This search concerns NdFeNi4 (P-6m2): which pressure brings its volume per atom to 12.81 Å³, within 0.05 Å³? Each run is a calculation with PBEsol in VASP. The runs are restricted to the settings 0, 4, 8 and 12 GPa. Intermediate values cannot be computed.

Starting at 0 GPa, the result is 13.42 Å³. The value obtained is too high. Physically, pressure lowers the volume per atom. The search accordingly proceeds to 8 GPa, with a result of 12.79 Å³. This agrees with the target of 12.81 Å³ within the tolerance. The search stops. For exactly 12.81 Å³, interpolation between the runs gives a setting of about 7.75 GPa.